Which of 10 crystals of space group P4/mmm has a shear modulus of 29.22 GPa, within 3.00 GPa? To answer this, SevenNet-l3i5 calculations are run in SevenNet on one candidate after another. The following table collects the formation energy of every candidate, taken from earlier calculations.

```
candidate  formation energy (eV/atom)
MgScHC                         -0.333
Fe2CoPt                        -0.193
TiAlBi2O6                      -1.981
BaCaZr2O6                      -3.147
Mg4SiGe                        -0.189
Hf2CuPt                        -0.594
Cs2TaNbO6                      -2.275
V2MnFe                         -0.278
NaEuZn2                        -0.064
La2MgGeO6                      -2.735
```

Earlier results suggest a useful rule for crystals of space group P4/mmm: where the formation energy is higher, the shear modulus is mostly lower. The search followed this rule in choosing candidates. The first candidate is Cs2TaNbO6, and its shear modulus comes out as 107.58 GPa. The value exceeds the target, and the search therefore moves to a higher formation energy. For NaEuZn2, with a formation energy of -0.064 eV/atom, the result is 10.22 GPa. By a linear estimate from the last two runs, the target lies at a formation energy of about -0.495 eV/atom. The calculation for the nearest remaining candidate, Hf2CuPt with -0.594 eV/atom, gives 31.28 GPa. The result agrees with the target of 29.22 GPa within the tolerance, and the search among the crystals ends here.